The question here is at which pressure the lattice parameter a of Ga2S3 (Imm2) reaches 3.58 Å, within 0.01 Å. We answer it with LDA calculations in VASP. Keep in mind that runs are possible only at 0, 2, 4 and 6 GPa, and at no other setting.

A first run at 0 GPa gives 3.61 Å.
The value so far is too high. We know that pressure usually shortens the lattice parameters, so the next setting should be on the side this points to. That is 4 GPa, and it gives 3.54 Å.
From the last two runs, a linear estimate says about 1.7 GPa. We go to 2 GPa, as close as we can get, and the result is 3.58 Å.
Close enough, so no further runs are needed.